### Finding a target band gap among crystals of space group Fm-3m

Which of 13 crystals of space group Fm-3m has a band gap of 4.37 eV, within 0.30 eV? The band gap is calculated with G0W0@PBEsol in VASP, one candidate at a time. These calculations start from structures relaxed beforehand with r2SCAN.

Each candidate is listed below with its known mean atomic mass.

| candidate | mean atomic mass (u) |
|---|---|
| Ba2TiSiO6 | 45 |
| Na3ScF6 | 23 |
| Na3YF6 | 27 |
| Li3Bi | 57 |
| Ba2HfTiO6 | 60 |
| K3Sb | 60 |
| Na3TlF6 | 39 |
| Na3InF6 | 30 |
| Na3GaF6 | 25 |
| K2PtBr6 | 84 |
| K2SnCl6 | 46 |
| Cs2SiF6 | 45 |
| Ba2YNbO6 | 55 |

Earlier results for crystals of space group Fm-3m show that those with a higher mean atomic mass mostly have a smaller band gap. This guides the choice of candidate. We start with K2SnCl6. The calculated band gap is 4.92 eV. The value exceeds the target. A higher mean atomic mass is called for. Ba2YNbO6 has 55 u and gives 4.53 eV. This is the crystal that was sought.